Matching the density of SiSnC2 (P-4m2) to a goal through the biaxial strain in the (100) plane

The question here is at which biaxial strain in the (100) plane the density of SiSnC2 (P-4m2) reaches 5.58 g/cm³, within 0.01 g/cm³. We answer it with LDA calculations in GPAW. The available settings are limited to -1, -0.5, 0, +0.5 and +1 %.

The first calculation is done at 0 %. It comes out at 5.63 g/cm³. Our current value is too high, and stretching a crystal usually lowers its density. The search therefore moves to +1 %, which gives 5.54 g/cm³. From a straight line through the previous two runs, the estimate is about +0.56 %. The next run is at +0.5 %, as near to it as we can get, giving 5.58 g/cm³. The result falls within the tolerance, so the search is finished after three runs.

For reference, here are all of these runs again, in the order they were carried out.

```
strain (%)  density (g/cm³)
0                      5.63
1                      5.54
0.5                    5.58
```